This memo describes a search for the number of layers at which WS2 (R3m) has a minimum direct gap of 1.803 eV, within 0.010 eV. Each run is a calculation with r2SCAN+rVV10 in VASP. The calculations were performed on crystal structures previously relaxed with PBE+D3(BJ). Runs are possible at 1, 2, 3 and 4 layers and at no other setting.

A first run at 2 layers gives 1.970 eV. This is too high, and one run alone does not show which way to go, so a second run is made at 4 layers. It gives 1.807 eV. This meets the tolerance, and no further runs are needed.